Among 15 crystals that contain oxygen, we look for one with a minimum direct gap within 0.200 eV of 1.599 eV. Calculations with HSE06 in VASP 6.6.1 are run for one candidate at a time. For each candidate the formation energy is already known from earlier calculations:

```
candidate           formation energy (eV/atom)
ScTaPb2O6 (P2_1/c)                     -2.4531
Al2O3 (R-3c)                           -3.1969
CaSn2O5 (C2/c)                         -2.0014
TaGaO4 (P2/c)                          -2.5617
LaBiTeO2 (I4mm)                        -2.0336
Zn2PbO4 (Cmmm)                         -1.2005
LaY2Sc3O9 (Cm)                         -3.6290
Ba2ZrSnO6 (P4/mmm)                     -2.8990
Cs2Pb2O3 (R-3m)                        -1.2245
BaSrGe2O6 (Fm-3m)                      -2.2413
Ta2O5 (Pbam)                           -2.8880
Ca8Bi3AsO2 (Amm2)                      -1.6758
GaCuO2 (R-3m)                          -1.4577
SiGe6O8 (F-43m)                        -1.4910
VAgO3 (R-3)                            -1.7158
```

For crystals that contain oxygen, earlier results show that formation energy and minimum direct gap mostly move in opposite directions: a higher formation energy usually means a smaller minimum direct gap. The choice follows from this.

Our first choice is LaBiTeO2, and its minimum direct gap is 1.830 eV. The result is above the target. We therefore turn to a crystal with a higher formation energy, namely CaSn2O5 (-2.0014 eV/atom), and obtain 3.314 eV. This runs against the rule of thumb: CaSn2O5 takes us further from the target. Other factors besides the formation energy play a part, so the search goes on. To bring the value down, we pick a crystal whose formation energy is higher: Cs2Pb2O3, at -1.2245 eV/atom. The result is 2.093 eV. The value exceeds the target, which points to a crystal with a higher formation energy. Zn2PbO4 has -1.2005 eV/atom, and its calculation gives 1.595 eV. Since this result lies within the tolerance, this crystal is the one sought.